## Adjusting pressure to set the density of ZrNCl (R-3m)

Calculations with PBE+D3(BJ) in VASP were used to find the pressure at which the density of ZrNCl (R-3m) came to 4.86 g/cm³, to within 0.02 g/cm³. Runs were available for 0, 1.5, 3 and 4.5 GPa, and only for these.

The run at 0 GPa came first and yielded 4.53 g/cm³. 3 GPa was run next and gave 4.78 g/cm³. It lay on the side indicated by physics, since pressure raises the density and the value so far had been too low.

Taking a straight line through the previous two runs, the target lay at about 4.0 GPa. 4.5 GPa was the nearest setting available and gave 4.86 g/cm³. Since this met the target within the tolerance, the search was complete after three runs.